Among 9 crystals that contain indium, we look for one with a volume per atom of 16.9 Å³ within 0.8 Å³, calculating the volume per atom with MACE-MPA-0 in MACE 0.3.16 for one candidate at a time. The table below lists the known mean atomic mass of every candidate.

<table>
<tr><th>candidate</th><th>structure</th><th>mean atomic mass (u)</th></tr>
<tr><td>Sc4InBN6</td><td>P3m1</td><td>32.5</td></tr>
<tr><td>Ga2In4Sb2AsP3</td><td>Cm</td><td>84.2</td></tr>
<tr><td>AlGaIn2Sb4</td><td>Pmm2</td><td>101.7</td></tr>
<tr><td>GaIn3Sb4</td><td>Pmm2</td><td>112.7</td></tr>
<tr><td>LaInRh2Sb</td><td>I4mm</td><td>116.3</td></tr>
<tr><td>YAl2InN4</td><td>Pmmm</td><td>39.2</td></tr>
<tr><td>ZnGa2In2CuO8</td><td>Pm</td><td>44.7</td></tr>
<tr><td>InAu2Sn2Sb</td><td>P-4m2</td><td>144.7</td></tr>
<tr><td>Y2GaInO6</td><td>P-3m1</td><td>45.8</td></tr>
</table>

Earlier results for crystals that contain indium show that those with a higher mean atomic mass mostly have a larger volume per atom. This guides the choice of candidates.

1. The first candidate is GaIn3Sb4, and its volume per atom comes out as 34.4 Å³.
2. To bring the result down, we take a crystal with a lower mean atomic mass, namely Sc4InBN6 at 32.5 u. Its result is 13.5 Å³.
3. A straight line through the last two results puts the target at a mean atomic mass of about 45.5 u. Of the remaining candidates, Y2GaInO6 comes closest, with 45.8 u, and gives 14.5 Å³.
4. The last two results, joined by a straight line, point to a mean atomic mass of about 77.7 u. Among the candidates left, Ga2In4Sb2AsP3 with 84.2 u is nearest, and its result is 27.9 Å³.

After four runs, the search ends without a match. The results so far and the rule that guides the search place the wanted crystal at a mean atomic mass between 45.8 u and 84.2 u, yet none of the untried candidates falls in this range. The closest result is that of Y2GaInO6, at 14.5 Å³.